At which share of Zn replaced by Cd does the distance to the site's neighbours of Zn (hcp) reach 2.811 Å, within 0.005 Å? This is answered here by calculations with SevenNet-l3i5 in SevenNet 0.13.0. For this question, results exist at 0, 2.78, 4.17 and 6.25 % only.

A first calculation at 2.78 % yields 2.894 Å. This is too high, and with only one run it is not yet clear which way to go. A second run is therefore made at 4.17 %, giving 2.911 Å. The last step went the wrong way, so the next run is on the other side, at 0 %. It gives 2.811 Å. This meets the target within the tolerance, and the search stops after three runs.